# The maximum zone-centre phonon frequency without LO shift of Ag2PdO2 (Immm) as a function of pressure

At what pressure does the maximum zone-centre phonon frequency without LO shift of Ag2PdO2 (Immm) reach 449.41 cm⁻¹ within 0.50 cm⁻¹? Runs with PBE in VASP 6.6.1 settle this. Calculations are available only at 0, 2, 4 and 8 GPa, so the answer must be chosen from these settings.

A first calculation at 4 GPa yields 457.57 cm⁻¹.

This is too high, and one run does not show which way to go, so a second run follows at 2 GPa. It gives 450.76 cm⁻¹.

A further step in the same direction, to 0 GPa, gives 449.56 cm⁻¹, the last one having fallen short of the target.

This meets the target of 449.41 cm⁻¹ within the tolerance, and no further runs are needed.